Finding the pressure that gives Si2N2O (Cmc2_1) the wanted lattice parameter b

The target is a lattice parameter b of 5.0582 Å for Si2N2O (Cmc2_1), within 0.0200 Å, and the setting to be found is the pressure. All runs use PBEsol in VASP. The available settings are limited to 0, 5, 10 and 20 GPa, and no runs are possible between or beyond them.

We start at 0 GPa, which gives 5.5209 Å. So far the result is too high. It is known that pressure usually shortens the lattice parameters, and this points to 5 GPa as the next setting. That run gives 5.4161 Å. The straight line through the last two points crosses the target at about 22.1 GPa. Running at 20 GPa, the closest available setting, gives 5.0564 Å. This is within the tolerance, so the search ends here after three runs.